# Matching a desired shear modulus within a set of crystals of space group R-3m

The task is to pick, from 13 crystals of space group R-3m, a crystal with a shear modulus of 94.0 GPa within 5.0 GPa. We calculate the shear modulus with PET-MAD-S 1.6 in UPET, one candidate at a time.

We begin from the mean nearest-neighbour distance of each candidate, known from earlier calculations and shown in the table below.

| candidate | mean nearest-neighbour distance (Å) |
|---|---|
| NaLiCo2O4 | 1.993 |
| Sc3GaN4 | 2.199 |
| Y4Te2Se | 3.000 |
| GeSn5N8 | 2.082 |
| Ge5SnN8 | 1.941 |
| Ni3Sn2Te2 | 2.586 |
| Ca4GaSb | 3.115 |
| LiYF4 | 2.222 |
| ZnSnSe2 | 2.769 |
| TiSn3S8 | 2.510 |
| Ag3Au2 | 2.903 |
| ZnGeSe2 | 2.707 |
| SiGe5N8 | 1.900 |

Earlier results help here. Among crystals of space group R-3m, those whose mean nearest-neighbour distance is larger mostly have a shear modulus that is lower, and this guides the choice.

1. The first candidate is Ca4GaSb, and its shear modulus comes out as 16.4 GPa.
2. The result is too low. Following the rule of thumb, we pick TiSn3S8, which has a smaller mean nearest-neighbour distance of 2.510 Å, and obtain 28.1 GPa.
3. Being below the target, this points to a smaller mean nearest-neighbour distance, so we try NaLiCo2O4 at 1.993 Å. It yields 92.4 GPa.

NaLiCo2O4 meets the target with 92.4 GPa, after three runs in total.